For Al3In2P5 (R3m), the biaxial strain in the (10-10) plane is sought at which the volume per atom comes to 21.96 Å³ (within 0.04 Å³). Calculations with PBEsol in VASP 6.6.1 were used for this. Calculations can be carried out at -1.5, -0.75, 0, +0.75 and +1.5 % only.

A first calculation was made at 0 %, giving 22.35 Å³. The value so far is too high. Since stretching a crystal usually gives it more volume, the next run uses -0.75 %, which gives 22.14 Å³. From a straight line through the two most recent results, the target should be met near -1.39 %. The run was made at -1.5 %, the nearest possible setting, giving 21.93 Å³. That lies within the tolerance, and no further runs were needed.